Target: a maximum zone-centre phonon frequency without LO shift of 160.6 cm⁻¹ ± 1.0 cm⁻¹ for Zr (hcp). Runs with PET-OMAD-S in UPET 0.3.1 vary the pressure until the target is met. Runs are possible only at 0, 2, 4 and 6 GPa.

The first try uses 2 GPa and yields 169.8 cm⁻¹.
The value lies above the target, and a single point gives no direction. We therefore try 0 GPa and get 161.2 cm⁻¹.
The target of 160.6 cm⁻¹ is reached at 0 GPa, where the value is 161.2 cm⁻¹.